We determine, through calculations with PBEsol+D3 in SIESTA, the pressure at which the minimum direct gap of GaInO3 (P6_3/mmc) equals 1.683 eV within 0.020 eV. Before these calculations, the structures had been relaxed with PBEsol. Runs were possible at 0, 3, 6 and 9 GPa and at no other settings, which limits the question to these points.

We begin at 9 GPa, which yields 2.050 eV. With the first run at a limit of the range and its value too high, the search could move in one direction only. It turned next to 3 GPa, and the result was 1.805 eV. From the last two runs, a linear estimate puts the target at roughly 0.0 GPa. At 0 GPa, the closest setting available, the result is 1.674 eV. The result falls within the tolerance, which ends the search after three runs.